We want the pressure at which the Fermi velocity of PdTe (NiAs type) comes to 5.798 ×10⁵ m/s, give or take 0.006 ×10⁵ m/s. Calculations with rev-vdW-DF2 in CP2K 2026.2 should tell us. We can run the calculations at 0, 1, 2 and 3 GPa and at no other settings.

Our first run is at 0 GPa. It comes out at 5.746 ×10⁵ m/s. Run one was already at the end of the range, and the value was too low. That leaves one direction to go, so the next run used 1 GPa. Result: 5.782 ×10⁵ m/s.

Still short of the target after a step in the right direction, we continue to 2 GPa, which gives 5.813 ×10⁵ m/s. No setting hits the target. The target of 5.798 ×10⁵ m/s falls between the results for 1 GPa and 2 GPa, but neither lands within the tolerance. The closest is 2 GPa, at 5.813 ×10⁵ m/s. A straight line between the two puts the target at roughly 1.5 GPa.